Goal: among 10 crystals of three elements, find one with a longitudinal speed of sound of 6.3 km/s within 0.1 km/s. The longitudinal speed of sound is computed with PW91 in VASP for one candidate after another.

For each candidate, the mean nearest-neighbour distance is known from earlier calculations:

| candidate | structure | mean nearest-neighbour distance (Å) |
|---|---|---|
| KCdCl3 | cubic perovskite | 2.84 |
| TiNiGe | half-Heusler | 2.46 |
| AlB2As3 | I-4m2 | 2.18 |
| ZrHf3N4 | Pm-3m | 2.28 |
| CsCdCl3 | cubic perovskite | 2.88 |
| Nb6AlIr | Pm-3 | 2.66 |
| HfPtGe | half-Heusler | 2.68 |
| Li3AuO | Pm-3m | 2.15 |
| Mg2AsH | P4/mmm | 2.29 |
| TiNiSn | half-Heusler | 2.58 |

Earlier results for crystals of three elements show that those with a larger mean nearest-neighbour distance mostly have a lower longitudinal speed of sound. This relation guides the choice among the candidates. For AlB2As3, the first candidate, I get 6.7 km/s. Above the target, so next comes ZrHf3N4, whose mean nearest-neighbour distance is larger at 2.28 Å. It gives 6.3 km/s. That matches the target of 6.3 km/s, and the search ends after two runs.